**Finding a match for a given effective electron mass in crystals of 5 elements**

Which of these 17 crystals of 5 elements has an effective electron mass of 1.233 mₑ, within 0.050 mₑ? We calculate the effective electron mass one candidate at a time, using r2SCAN in the unnamed code. Band gap for each candidate, known from earlier calculations:

```
candidate       structure  band gap (eV)
KLiTaNbO6              R3          3.303
NaLaZrTiO6           P2/m          2.451
CaMgAlAgS4            I-4          2.698
Mg2AlInP2O10         P2_1          4.524
Zn2AlAgSe3S            Cm          1.841
Mg2ZnCd2HgTe6          C2          1.363
Zn4SiGeSn2O12          R3          2.488
BaSrZrHfO6           P2/m          3.939
K2Na2H4SeS3            Cm          3.485
Ga4Cu2P2SeS3           C2          0.730
BaSrHfTiO6           Pmmm          2.811
MgZnCd6Hg2Se10         P1          0.837
AlGaIn2Se4S2           P1          0.515
Al2GaInBN5            R3m          1.474
Al2InB3SbAs5           Cm          0.568
CsScWMoO8            P3m1          4.324
Na2LiLu3Rh3Sb3       Imm2          0.428
```

Earlier results on crystals of 5 elements are used here. In that group, the effective electron mass is mostly larger where the band gap is larger.

1. The first run is on Al2InB3SbAs5. It gives 0.126 mₑ.
2. The value falls short. A crystal with a larger band gap should help. CsScWMoO8, at 4.324 eV, gives 1.264 mₑ.

That matches the target of 1.233 mₑ. This is the crystal sought.